Selecting crystals that contain magnesium by band gap

Goal: find, among 14 crystals that contain magnesium, a crystal whose band gap is within 0.20 eV of 2.80 eV. The band gap of each candidate is calculated separately with SCAN in VASP. All calculations used structures relaxed beforehand with HSE06.

The mean atomic mass of each candidate is known in advance:

| candidate | structure | mean atomic mass (u) |
|---|---|---|
| La2MgSiO6 | R-3 | 43 |
| MgAg2SnTe4 | I-42m | 109 |
| MgIn2SnAs4 | P1 | 84 |
| MgS | wurtzite | 28 |
| Mg6Se5S | C2/m | 48 |
| MgAg2SnTe4 | Ama2 | 109 |
| Mg2C | antifluorite | 20 |
| Mg2GeSnO6 | C2/m | 34 |
| MgIn2SnAs4 | Aem2 | 84 |
| MgGeO3 | Cmcm | 29 |
| MgSc2O4 | R3m | 25 |
| Mg2PN3 | Cmc2_1 | 20 |
| MgAg2SnTe4 | Aem2 | 109 |
| Mg2CdSeS2 | Cmc2_1 | 51 |

For crystals that contain magnesium, earlier results indicate that the band gap is mostly smaller where the mean atomic mass is higher. The choice of candidates follows this trend. Candidate 1, MgS, yields 4.13 eV. To bring the value down, Mg2CdSeS2 is chosen for its higher mean atomic mass of 51 u. It yields 2.89 eV. Result: Mg2CdSeS2, with 2.89 eV, meets the target of 2.80 eV.